For ZnCdHgTe3 (Imm2), the mean nearest-neighbour distance is to be brought to 2.7754 Å within 0.0008 Å by choosing the biaxial strain in the (001) plane. Runs use CHGNet 0.3.0 in the chgnet package. Runs are possible only at -3, -1.5, 0, +1.5 and +3 %.

Starting at 0 %, the value comes out at 2.7790 Å. -1.5 % is tried next because the value so far is too high and stretching a crystal usually moves its atoms apart. The result is 2.7752 Å. Target met. -1.5 % gives 2.7752 Å, after two runs in all.